Our goal is a crystal with a band gap of 0.63 eV, allowing 0.07 eV either way. There are 9 crystals of space group P3m1 that contain sulfur to choose from, and each calculation, done with PBE+D3(BJ) in Quantum ESPRESSO, covers one of them. The table below lists the mean nearest-neighbour distance of each candidate, known from earlier calculations.

\begin{tabular}{lr}
\hline
candidate & mean nearest-neighbour distance (Å) \\
\hline
GaIn2Se2S2 & 2.498 \\
GaIn3Se3S & 2.582 \\
Cd6SeS5 & 2.548 \\
SnTeS & 2.746 \\
Mg6SeS5 & 2.444 \\
GaCuSb2S5 & 2.554 \\
Hg6SeS5 & 2.572 \\
Ga6In2Se5S3 & 2.471 \\
Zn6SeS5 & 2.334 \\
\hline
\end{tabular}

This trend holds for crystals of space group P3m1 that contain sulfur in earlier results: a larger mean nearest-neighbour distance mostly comes with a smaller band gap. It helps us decide which candidate to try.

Our first calculation is for GaIn3Se3S, and it gives a band gap of 0.46 eV.

This is too low, so a crystal with a smaller mean nearest-neighbour distance is chosen next: GaCuSb2S5, with a mean nearest-neighbour distance of 2.554 Å. It gives 0.00 eV.

Contrary to what we expected, GaCuSb2S5 is further from the target. Clearly, more than the mean nearest-neighbour distance matters. Being below the target, the result points to a smaller mean nearest-neighbour distance. For Ga6In2Se5S3 (mean nearest-neighbour distance 2.471 Å), the calculation gave 0.62 eV.

So this crystal is the one we were looking for.